At which pressure the change in volume per atom of CdSe (zinc blende) reaches -11.175 %, within 0.400 %, is determined below by a series of r2SCAN calculations in VASP. The available runs are restricted to the settings 2, 4, 6 and 8 GPa.

The first run, at 2 GPa, gives -3.506 %.
Because the initial run was made at the extreme setting and its value was too high, the search could continue in one direction only. At 6 GPa the value is -8.953 %.
A linear estimate from the last two runs places the target near 7.6 GPa. The closest setting available, 8 GPa, yields -11.152 %.
The value is within the tolerance of the target, so the search stops here, after three runs in total.